Minimum direct gap among crystals that contain tungsten

This entry seeks, among 12 crystals that contain tungsten, one with a minimum direct gap of 0.719 eV, within 0.030 eV. The minimum direct gap is calculated for one candidate at a time with PBE in GPAW. The crystal structures had been relaxed with PBE+D3(BJ) before these calculations. Each candidate's mean atomic mass, known beforehand, is given in the following table.

```
candidate          mean atomic mass (u)
W4Se7S (Cm)                         110
WMoSe2S2 (P-6m2)                     84
W2TeSe3 (C2/m)                      122
WS2 (P6_3/mmc)                       83
WTeSe (P-6m2)                       130
W4TeSe7 (P3m1)                      118
Cu2WS4 (I-42m)                       63
WMoS4 (Pmma)                         68
W3MoTe2Se6 (P3m1)                   115
W4Se7S (P3m1)                       110
WSe2 (P6_3/mmc)                     114
W3MoSe4S4 (Pm)                       91
```

Within crystals that contain tungsten, earlier results link a higher mean atomic mass to a smaller minimum direct gap in most cases, which guides the choice of candidates.

For Cu2WS4, the first candidate, the calculation gives 1.719 eV.

Since the result exceeds the target, W2TeSe3 follows, its mean atomic mass being higher at 122 u. The result is 1.095 eV.

Too high a value calls for a higher mean atomic mass. The candidate WTeSe, with 130 u, is calculated next and gives 0.707 eV.

That value meets the target of 0.719 eV, so this crystal is the one looked for.